At which biaxial strain in the (0001) plane does the minimum direct gap of Ge3N4 (P31c) reach 2.52 eV, within 0.02 eV? Calculations with PBE in GPAW 26.7.0 are used to find out. For this, the options are -2.4, -1.6, -0.8 and 0 %, with nothing outside that list.

The first run, at -0.8 %, gives 2.24 eV. Since the result is below the target and one run cannot show the way, the next run is at -1.6 %. It comes out at 2.39 eV. Drawing a straight line through the last two results puts the target near -2.29 %. We run the nearest available setting, -2.4 %, and get 2.53 eV. That falls within tolerance, which finishes the search in three runs.

The table below lists every run described above, in the order in which it was made.

```
strain (%)  minimum direct gap (eV)
-0.8                           2.24
-1.6                           2.39
-2.4                           2.53
```